## Which biaxial strain in the (110) plane gives In2CdO4 (spinel) the band gap we want

The question is at which biaxial strain in the (110) plane the band gap of In2CdO4 (spinel) reaches 0.97 eV, within 0.01 eV. I answered it with RPBE calculations in GPAW. Before these calculations, the structures were relaxed with PBE. The settings available to me are 0, +0.75, +1.5 and +2.25 %, and nothing in between.

Starting at +0.75 %, I got 0.99 eV. The value is above the target. With a single run the direction is unclear, so I tried +1.5 %. That gives 0.93 eV. Between the neighbouring settings +0.75 % and +1.5 %, the result passes through 0.97 eV. Neither of them lands within the tolerance, though. +0.75 % comes closest, with 0.99 eV. If the result changed linearly between them, the target would sit at roughly +1.00 %.